**Screening crystals that contain calcium for a specified formation energy**

Using PBE in VASP 6.6.1, we calculate the formation energy of 10 crystals that contain calcium one after the other until one reaches −2.389 eV/atom within 0.090 eV/atom.

Earlier calculations give the mean nearest-neighbour distance of each candidate, as the following table lists.

| candidate | mean nearest-neighbour distance (Å) |
|---|---|
| Ca3SiS (Pm-3m) | 2.836 |
| CaZrS3 (Pnma) | 2.610 |
| CaAl2GaAs (P3m1) | 2.642 |
| CaCuSi (P-62m) | 2.737 |
| Ca2I2O (Cmmm) | 2.726 |
| CaHfPN (R3m) | 2.447 |
| SrCaCo2O4 (P4/mmm) | 2.078 |
| Ca2WN2 (C2/m) | 2.125 |
| Sr3CaMg8 (P3m1) | 3.333 |
| Ca3VPO7 (I4mm) | 1.971 |

Earlier calculations on crystals that contain calcium reveal a trend: the crystals with a larger mean nearest-neighbour distance mostly show a higher formation energy as well. The search follows this trend.

We take Ca3VPO7 first and obtain a formation energy of −2.491 eV/atom.

Since the result falls short of the target, the next candidate has a larger mean nearest-neighbour distance. We take Ca2WN2 (2.125 Å) and find −0.710 eV/atom.

A straight line through the last two results puts the target at a mean nearest-neighbour distance of about 1.980 Å. Among the remaining candidates, SrCaCo2O4 comes nearest (2.078 Å), and it gives −1.840 eV/atom.

This search does not reach its target of −2.389 eV/atom. After three runs, the results and the guiding rule confine the mean nearest-neighbour distance of the wanted crystal to values between 1.971 Å and 2.078 Å, a range that no untried candidate occupies. The value nearest to it is −2.491 eV/atom, obtained for Ca3VPO7.